## Biaxial strain in the (001) plane needed to reach a target strain normal to the plane in NaMgAs (P4/nmm)

At which biaxial strain in the (001) plane does the strain normal to the plane of NaMgAs (P4/nmm) reach 1.4 %, within 0.1 %? This is answered here by calculations with PBE in VASP. The data set covers the settings -2.4, -1.2, +1.2 and +2.4 % and no others.

We begin at +2.4 %, where the calculation gives -1.5 %. The value so far is too low. Since a crystal that is stretched in a plane usually gets thinner across it, the next setting to try is -1.2 %, which gives 0.7 %. The last two results, joined by a straight line, reach the target at about -2.3 %. Taking the nearest available setting, -2.4 %, gives 1.4 %. That result is close enough to the target of 1.4 %, and no further runs are needed.